Finding the pressure at which ScAlO3 (R3c) reaches a target lattice parameter c

We sought the pressure at which the lattice parameter c of ScAlO3 (R3c) reaches 13.129 Å, within 0.010 Å, using PBEsol calculations in GPAW 26.7.0. Only the settings 0, 2, 4 and 6 GPa are accessible in the present set of runs.

At 0 GPa, the initial calculation yields 13.200 Å. At this stage the result was too high. It is known that pressure usually shortens the lattice parameters, so 2 GPa was chosen next, giving 13.125 Å. Since this result is within the tolerance, no further runs were needed. In total, the search took two runs.